The problem is to find the strain along [0001] under uniaxial stress at which the band gap of Mg2ZnO3 (P-3m1) reaches 3.100 eV, within 0.004 eV. Calculations with PBEsol in VASP 6.6.1 are used to answer it. The search is restricted to the settings at which runs can be performed, namely -1.5, -1, -0.5 and 0 %.

The first run, at 0 %, gives 3.042 eV.

The first run was placed at one end of the range of settings, and its result came out too low. Only settings on one side are left to try, so the search moves to -1 %, which gives 3.102 eV. The result is within the tolerance, so the target of 3.100 eV is met and no further runs are needed.